Sought: a crystal among 15 crystals of space group P2/c whose band gap is 2.5 eV, within 0.2 eV. The band gap is obtained with PBE in Quantum ESPRESSO 7.5, for one candidate at a time. Earlier calculations provide the volume per atom of every candidate. The values are shown below.

```
candidate  volume per atom (Å³)
Hf4CN                    16.196
Zn2SO4                   14.783
VInO4                    11.337
ZnWO4                    11.404
LaTaO4                   14.003
HfTiO4                   13.002
PdSn2Pb2                 26.834
HfSnO4                   14.306
Cd2SO4                   17.820
Mg2SO4                   16.130
SrMgZnN2                 14.186
ScTaO4                   11.921
YTaO4                    12.578
LuNbO4                   11.838
TaAlO4                   10.346
```

Among crystals of space group P2/c, a larger volume per atom has mostly been found together with a smaller band gap in earlier results, and the selection was guided accordingly.

First, LaTaO4 is calculated, giving a band gap of 4.0 eV. Since the value is too high, a candidate with a larger volume per atom is chosen. Cd2SO4 (17.820 Å³) gives 1.7 eV. A straight line through the last two results puts the target at a volume per atom of about 16.492 Å³. Of the remaining candidates, Hf4CN comes closest with 16.196 Å³, and it gives 0.0 eV. Against expectation, Hf4CN gives a value further from the target. The volume per atom thus does not account for everything, and further candidates are calculated. With the result too low, HfSnO4 is taken next, as its volume per atom of 14.306 Å³ is smaller. It gives 3.2 eV. The straight line through the two latest results indicates a volume per atom of about 14.719 Å³. Among those left, Zn2SO4, at 14.783 Å³, is nearest. It yields 2.5 eV. The target 2.5 eV is thereby met, so this crystal was taken as the one looked for.